We want to know at which strain along [0001] under uniaxial stress the band gap of ScTlSe2 (R-3m) reaches 0.28 eV, within 0.01 eV. We answer this with PBE calculations in FLEUR. Before these calculations, all structures were relaxed with a different method, PBEsol. Runs are available at -3.6, -2.4, -1.2 and 0 % and at no other settings.

At 0 %, the starting point, the calculation yields 0.39 eV. With the first run at a limit of the range and its value too high, the remaining choices all lie on one side. The run at -1.2 % yields 0.32 eV. At -2.4 %, the available setting closest to the linear estimate of -1.9 % from the last two runs, the result is 0.26 eV. The target of 0.28 eV is bracketed by the results of the adjacent settings -2.4 % and -1.2 %, and neither result lies within the tolerance. This ends the search without a match. The best available is -2.4 %, with 0.26 eV, while a straight line between the two results gives about -2.0 % as the setting that would reach the target.